At what strain along [100] under uniaxial stress does the transverse strain of Ge2TeS (Cm) come to -0.194 %, within 0.040 %? To answer this, we ran calculations with PBE in GPAW 26.7.0 at a sequence of settings. The set of settings we were able to run comprises -2.4, -1.2, +1.2 and +2.4 % and nothing else.

The search opened with a run at -1.2 %, which gave 0.190 %. Since a crystal that is stretched in one direction usually shrinks across it, and the value found so far was too high, the search shifted to +2.4 %, where the result was -0.364 %. Following a straight line through the previous two results, we expected to meet the target at about +1.3 %. The closest available setting, +1.2 %, gave -0.185 %. That is close enough to the target of -0.194 %, and no further runs were needed.